Elastic constant C44 of BeSe (zinc blende) as a function of pressure

Target: an elastic constant C44 of 72.2 GPa ± 0.6 GPa for BeSe (zinc blende). Parameter varied: pressure. Method: PBEsol, Quantum ESPRESSO 7.5. The available settings are limited to 0, 4, 8 and 12 GPa, and each run uses one of these.

The first run is made at 0 GPa and gives 67.1 GPa. Since the result at the extreme setting was already too low, the search continues on the one remaining side with 4 GPa, which gives 72.2 GPa. The value is within the tolerance, which ends the search after two runs.